This search looked for a crystal among 14 films that contain selenium whose work function came to 5.36 eV within 0.04 eV, calculating each candidate in turn with LDA in GPAW.

The following table gives the mean nearest-neighbour distance of the candidates, as found in earlier calculations.

| candidate | crystal structure | film | mean nearest-neighbour distance (Å) |
|---|---|---|---|
| ScCoTeSe(11-20) | P3m1 | 3.7 Å | 2.4153 |
| PbSe(110) | rock salt | 6.4 Å | 2.9470 |
| MnSe(001) | rock salt | 7.7 Å | 2.5219 |
| CuSe2(001) | Pa-3 | 6.0 Å | 2.3985 |
| SnSe(001) | rock salt | 14.9 Å | 2.8203 |
| Pt3Se4S2(010) | Cm | 7.4 Å | 2.3592 |
| Pb2TeSe(11-20) | R-3m | 6.6 Å | 2.9814 |
| CrAgTeSe(11-20) | R3m | 3.8 Å | 2.4695 |
| PdPtSe2S2(010) | P2_1/c | 8.3 Å | 2.2956 |
| NiSe(10-10) | NiAs type | 9.4 Å | 2.4043 |
| TaPbSe2(11-20) | P-6m2 | 10.2 Å | 2.6265 |
| Pb3SeS2(11-20) | P-3m1 | 6.3 Å | 2.8555 |
| Pt2TeSeS2(010) | Cm | 7.5 Å | 2.3794 |
| SeS(001) | P4/mmm | 8.2 Å | 2.6244 |

The choice of candidates followed earlier results for films that contain selenium, in which a larger mean nearest-neighbour distance mostly came with a smaller work function.

The first candidate, PdPtSe2S2(010), gave a work function of 5.45 eV. The result exceeded the target, and Pt2TeSeS2(010), whose mean nearest-neighbour distance was 2.3794 Å, was chosen for its larger mean nearest-neighbour distance. It gave 5.36 eV. This was the crystal that had been looked for, and the search ended.